# Matching a target formation energy within crystals of space group P4_2/nmc

We calculate the formation energy of 9 crystals of space group P4_2/nmc one by one with MACE-MPA-0 in MACE 0.3.16 until one reaches -3.651 eV/atom within 0.100 eV/atom. Earlier calculations give the volume per atom for each candidate, as the table lists.

| candidate | volume per atom (Å³) |
|---|---|
| ZrO2 | 11.8 |
| ZrSe2 | 24.3 |
| ZrS2 | 21.0 |
| NaClO4 | 14.8 |
| Cd3P2 | 24.6 |
| Hg3P2 | 25.6 |
| SnO2 | 11.8 |
| HfO2 | 11.3 |
| NaAlH4 | 13.0 |

The choice follows a trend from earlier results for crystals of space group P4_2/nmc: where the volume per atom is larger, the formation energy is mostly higher. The first candidate is ZrSe2, and its formation energy comes out at -1.060 eV/atom. The result is too high, so we move to a crystal with a smaller volume per atom: NaAlH4, with 13.0 Å³. It gives -0.139 eV/atom. The result for NaAlH4 moves away from the target, against the rule of thumb, so volume per atom does not decide everything. We continue the search. To bring the value down, we take HfO2, a crystal with a smaller volume per atom of 11.3 Å³. The result is -3.687 eV/atom. This crystal is the one the search looks for, so it ends here.